The aim is to find the strain along [111] under uniaxial stress at which the minimum direct gap of BaTe (rock salt) equals 1.80 eV to within 0.01 eV. Calculations were performed with PBE+D3(BJ) in Quantum ESPRESSO. The computed settings are restricted to -4.5, -3, -1.5 and 0 %.

Starting at 0 %, the calculation gives 1.89 eV. A value that is too high at the very end of the range leaves only the settings on one side to be tried, and the search accordingly moved to -3 %, where the result was 1.81 eV. With this result inside the tolerance, the search is complete. It required two runs.